Worked example: searching crystals of three elements for a target maximum zone-centre phonon frequency without LO shift

Our goal is a crystal with a maximum zone-centre phonon frequency without LO shift of 695 cm⁻¹, allowing 20 cm⁻¹ either way. There are 10 crystals of three elements to choose from, and each calculation, done with MACE-MPA-0 in MACE 0.3.16, covers one of them.

The candidates and their known mean atomic mass are as follows.

| candidate | mean atomic mass (u) |
|---|---|
| MnCoB2 (Pmn2_1) | 34 |
| VCrP2 (Imm2) | 41 |
| ScInO3 (P3m1) | 42 |
| Ag2AuSn (Pm) | 133 |
| Zr3Mn3Sn2 (P-6m2) | 84 |
| Ge3Pb2C5 (C2) | 69 |
| Zn2AlCu5 (I4/mmm) | 59 |
| CaPbO2 (P-6m2) | 70 |
| Zr3Si3N8 (Pm) | 34 |
| Li2GaPt (F-43m) | 70 |

Among crystals of three elements, a higher mean atomic mass has mostly gone with a lower maximum zone-centre phonon frequency without LO shift in earlier results, which tells us where to look.

The first candidate is ScInO3. Its maximum zone-centre phonon frequency without LO shift comes out as 542 cm⁻¹.

This is too low, so a crystal with a lower mean atomic mass is chosen next: MnCoB2, with a mean atomic mass of 34 u. It gives 703 cm⁻¹.

That matches the target of 695 cm⁻¹, so the search ends with this crystal.